### Finding the pressure that gives MoP (WC type) a chosen mean nearest-neighbour distance

For MoP (WC type), we look for the pressure at which the mean nearest-neighbour distance comes to 2.455 Å, within 0.002 Å. Each run is a calculation with PBE in CP2K 2026.2. Calculations are available only at the following settings: 0, 2.5, 5 and 10 GPa.

A first run at 0 GPa yields 2.465 Å.

The value so far is too high. Since pressure usually brings the atoms closer together, the next setting should lie on the side this indicates, so we try 2.5 GPa. It gives 2.456 Å.

This lies close enough to the target, and we stop here.